Among 10 crystals of space group R3m that contain oxygen, we search for one with a maximum zone-centre phonon frequency without LO shift of 2256.33 cm⁻¹ within 20.00 cm⁻¹, calculating each candidate separately with PBEsol in GPAW 26.7.0. Before starting, we collect the mean nearest-neighbour distance of each candidate from earlier calculations in a table.

```
candidate	mean nearest-neighbour distance (Å)
Al2O3	1.8743
AgPO3	1.6887
CaTiO3	1.9794
AgAsO3	1.8178
AlInO3	1.9422
BaSrHf2O6	2.2403
MgTiO3	1.8727
CsBrO3	1.9944
SrTiO3	2.0775
NaCNO	1.5087
```

Since earlier results for crystals of space group R3m that contain oxygen show that a larger mean nearest-neighbour distance mostly comes with a lower maximum zone-centre phonon frequency without LO shift, the mean nearest-neighbour distance serves as a guide.

Starting with MgTiO3, the calculation gives a maximum zone-centre phonon frequency without LO shift of 722.50 cm⁻¹. Too low, then. Next is NaCNO, whose mean nearest-neighbour distance of 1.5087 Å is smaller, and it yields 2250.36 cm⁻¹. This is the crystal we were looking for, so the search ends.